A maximum zone-centre phonon frequency without LO shift of 480.7 cm⁻¹, within 1.0 cm⁻¹, is targeted for Ga3P2N (I-4m2) by varying the biaxial strain in the (001) plane. All runs were made in Quantum ESPRESSO with PBEsol. Calculations can be carried out at -0.75, 0, +0.75 and +1.5 % only.

A first calculation was made at +0.75 %, giving 472.3 cm⁻¹. As the result is too low and the direction is not yet clear from one point, +1.5 % was tried as well. This gives 463.9 cm⁻¹. A straight line through the last two runs reaches the target at about 0.00 %. The nearest available setting is 0 %, which gives 480.5 cm⁻¹. With 480.5 cm⁻¹ at 0 %, the target of 480.7 cm⁻¹ is met. In total, three runs were needed.